Target: a mean nearest-neighbour distance of 1.6652 Å for P3N5 (Imm2), within 0.0010 Å. Variable: pressure. Method: PET-OMat-S in UPET. The available settings are restricted to 0, 4, 8 and 16 GPa.

The search starts at 16 GPa, which gives 1.6560 Å. So far the result is too low. It is known that pressure usually brings the atoms closer together. The next setting is therefore 4 GPa, and it yields 1.6700 Å. Fitting a straight line to the last two results puts the target near 8.1 GPa. The run is made at 8 GPa, the nearest available setting, and gives 1.6646 Å. That lies within the tolerance, so no further run is needed. Total: three runs.

Below, the complete sequence of runs is given as a table, from first to last.

```
pressure (GPa)  mean nearest-neighbour distance (Å)
16                                           1.6560
4                                            1.6700
8                                            1.6646
```